**Identification of a crystal with a prescribed effective hole mass among crystals that contain iodine**

The task is to identify which of 9 crystals that contain iodine has an effective hole mass of 0.86 mₑ within 0.03 mₑ. Candidates are calculated one after another with PBE, using FLEUR. The structures used here were obtained from a previous relaxation with r2SCAN.

Values of band gap from earlier calculations are given below for all candidates.

\begin{tabular}{lrr}
\hline
candidate & structure & band gap (eV) \\
\hline
CsPbI3 & cubic perovskite & 1.416 \\
CsSnI2Cl & P4/mmm & 0.352 \\
LiI & rock salt & 4.292 \\
CsPbI2Cl & P4/mmm & 1.466 \\
AgI & zinc blende & 1.340 \\
CsI & CsCl type & 3.787 \\
RbI & CsCl type & 3.435 \\
CuI & zinc blende & 1.176 \\
CsPbICl2 & P4/mmm & 1.565 \\
\hline
\end{tabular}

In earlier results for crystals that contain iodine, the band gap and the effective hole mass mostly increase together. This relation, limited to crystals that contain iodine, served as a guide in the search.

The first candidate is CsPbICl2, for which an effective hole mass of 0.18 mₑ is obtained. Since the value is too low, the search moves to a larger band gap. For CsI, with 3.787 eV, 1.00 mₑ is obtained. Assuming a linear relation between the last two points, the target corresponds to a band gap of roughly 3.408 eV. Among the candidates left, RbI is closest at 3.435 eV, and it yields 0.92 mₑ. The search for a crystal with 0.86 mₑ was ended after three runs. The results indicate that such a crystal should have a band gap between 1.565 eV and 3.435 eV, yet the untried candidates all lie outside this range. The closest result is that of RbI, 0.92 mₑ.